Finding the pressure that gives TiTaNbC3 (P-3m1) a target density

The question is which pressure gives TiTaNbC3 (P-3m1) a density of 9.27 g/cm³, within 0.01 g/cm³. Runs at several settings with SevenNet-0 in SevenNet answer it. For reference, the available settings are 0, 2, 4 and 8 GPa, and no others.

A first run is made at 0 GPa. The result is 9.03 g/cm³. The value so far is too low. Since pressure raises the density, the next run moves to 2 GPa, which gives 9.09 g/cm³.

The last two points define a straight line that meets the target at about 8.0 GPa. At 8 GPa, the closest available setting, the value is 9.27 g/cm³. The value is now close enough to 9.27 g/cm³, and the search ends after three runs.

Below, the runs described in this text are set out in the order they were done.

| pressure (GPa) | density (g/cm³) |
|---|---|
| 0 | 9.03 |
| 2 | 9.09 |
| 8 | 9.27 |